The task is to find which of 11 crystals of space group Imm2 has a mean nearest-neighbour distance of 2.3853 Å, to within 0.0300 Å. The mean nearest-neighbour distance is calculated for one candidate at a time with AM05 in VASP 6.6.1.

The mean atomic mass of each candidate is already known and is listed below.

| candidate | mean atomic mass (u) |
|---|---|
| Nb2AsP | 73 |
| TaNbN2 | 75 |
| In3SbAsP | 95 |
| AlGa2As3 | 65 |
| VWN2 | 66 |
| LaYAl2O6 | 38 |
| Al3P2N | 26 |
| GaIn2Sb3 | 111 |
| MgCd2Se2S | 73 |
| B3P2N | 18 |
| WMoN2 | 77 |

The selection draws on earlier results for crystals of space group Imm2, in which a higher mean atomic mass has mostly been accompanied by a larger mean nearest-neighbour distance.

1. We began with VWN2, which gives 2.1053 Å.
2. Next comes In3SbAsP, chosen for its higher mean atomic mass of 95 u because the last result was too low, and it yields 2.6464 Å.
3. The straight line through the two latest results meets the target at a mean atomic mass of about 81 u. Among the remaining crystals WMoN2, with 77 u, is closest, and its result is 2.1524 Å.

Search closed after three runs. On the results to date and the rule used to guide the search, the required crystal should have a mean atomic mass between 77 u and 95 u. None of the candidates not yet tried falls within that range. The nearest result was that of WMoN2, at 2.1524 Å.